## MgCuAg (Imma): strain along [010] under uniaxial stress required for a target uniaxial stress

For MgCuAg (Imma), the strain along [010] under uniaxial stress giving a uniaxial stress of 0.896 GPa within 0.200 GPa is located with PET-OMAD-S calculations in UPET. The accessible settings are limited to -2, -1, +1 and +2 %.

The first run, at +2 %, gives 1.769 GPa. -1 % is chosen next because the value is too high and more stretching needs more tensile stress. It gives -1.037 GPa.

From a straight line through the last two results, the target lies at about +1.1 %. We run at +1 %, the nearest setting available, and obtain 0.931 GPa. The result matches the target of 0.896 GPa within tolerance, and no further runs are needed.